### Finding a target band gap among crystals that contain silicon

Out of 10 crystals that contain silicon, we want one whose band gap comes to 1.611 eV, with a tolerance of 0.200 eV. The band gap is computed with optB88-vdW in VASP, one candidate after another. We did not relax the structures with the same method. They had already been relaxed with PBEsol.

For every candidate, the mean atomic mass is known beforehand and listed here.

```
candidate      structure  mean atomic mass (u)
Ti3SiO8             C2/m                 24.97
Co3Pd2MoSi3         Amm2                 63.32
Mn2Ni4AuSi          R-3m                 71.21
SiGe3O8               C2                 31.16
LuScSi2O7             C2                 35.28
MnSi           CsCl type                 41.51
Ti2Si3Ge              C2                 42.10
SiC          zinc blende                 20.05
Si2GeC             I-42d                 35.20
ZrNbSi2             Immm                 60.08
```

Within crystals that contain silicon, earlier results link the two properties. Crystals with a higher mean atomic mass mostly have a smaller band gap, and we pick the next candidate with this in mind.

The first candidate is Mn2Ni4AuSi, and its band gap comes out as 0.000 eV. Since the result is too low, the next candidate should have a lower mean atomic mass. We take ZrNbSi2 (60.08 u) and get 0.000 eV. To bring the result up, we choose Ti2Si3Ge, whose mean atomic mass of 42.10 u is lower. Its result is 0.000 eV. The value is below the target, so we go to a lower mean atomic mass. Ti3SiO8, with 24.97 u, gives 1.493 eV. Its value is close enough to 1.611 eV, which makes it the crystal we wanted. The search took four runs.